Among 9 crystals that contain tantalum, which one has a density of states near the Fermi level of 0.551 states/eV per atom to within 0.010 states/eV per atom? I find out by calculating candidates one by one with SCAN+rVV10, in VASP.

Earlier calculations give the following values of volume per atom for the candidates.

<table>
<tr><th>candidate</th><th>volume per atom (Å³)</th></tr>
<tr><td>MgTaPt2 (P4/mmm)</td><td>15.212</td></tr>
<tr><td>TaNb2W5 (I4/mmm)</td><td>16.239</td></tr>
<tr><td>TaO2 (P4_2/mnm)</td><td>11.613</td></tr>
<tr><td>TaSi2 (P6_422)</td><td>14.232</td></tr>
<tr><td>Ta2Se5 (Cmmm)</td><td>27.825</td></tr>
<tr><td>Ta2S5 (Cmmm)</td><td>24.104</td></tr>
<tr><td>Ta5NbC3 (P31m)</td><td>13.619</td></tr>
<tr><td>TaMo (Cmmm)</td><td>16.384</td></tr>
<tr><td>Ti2TaSi6 (C222)</td><td>14.028</td></tr>
</table>

For crystals that contain tantalum, earlier results show that a higher density of states near the Fermi level mostly comes with a larger volume per atom. This guides my choice among the candidates. For TaNb2W5, the first candidate, the result is 0.427 states/eV per atom. The result stays under the target, so the next candidate should have a larger volume per atom. For Ta2S5, with 24.104 Å³, I get 0.497 states/eV per atom. The value falls short of the target. Next comes Ta2Se5, with a larger volume per atom of 27.825 Å³, and it gives 0.556 states/eV per atom. This crystal fits 0.551 states/eV per atom, and it ends the search after three runs.